## Which biaxial strain in the (0001) plane gives SrSn2As2 (R-3m) the wanted mean nearest-neighbour distance

Goal: a mean nearest-neighbour distance of 2.843 Å for SrSn2As2 (R-3m), within 0.002 Å, by choice of biaxial strain in the (0001) plane. The runs are done with PBEsol in VASP 6.6.1. Only the settings -1.6, -0.8, 0, +0.8 and +1.6 % are available for runs.

Starting at 0 % gives 2.853 Å. The value so far is too high. Since stretching a crystal usually moves its atoms apart, the next run uses -1.6 %. It gives 2.832 Å. A straight line through the last two runs reaches the target at about -0.76 %. The nearest available setting is -0.8 %, which gives 2.842 Å. This meets the target of 2.843 Å within the tolerance, and the search stops.